Tuning the in-plane stress of Cu3Ag3Sn2 (Pmm2) by biaxial strain in the (001) plane

At which biaxial strain in the (001) plane does Cu3Ag3Sn2 (Pmm2) have an in-plane stress of -1.745 GPa? Tolerance 0.200 GPa. Runs use MACE-MPA-0 in MACE 0.3.16. We can compute at -2, -1, +1 and +2 % and at no other settings.

Initial setting +2 %. Got 1.679 GPa.

+1 % is next, because more stretching needs more tensile stress and the value so far is too high. It gives 0.844 GPa.

From a straight line through the last two results: about -2.1 %. Nearest setting, -2 %, gives -1.627 GPa.

This is within the tolerance of the target. The search ends.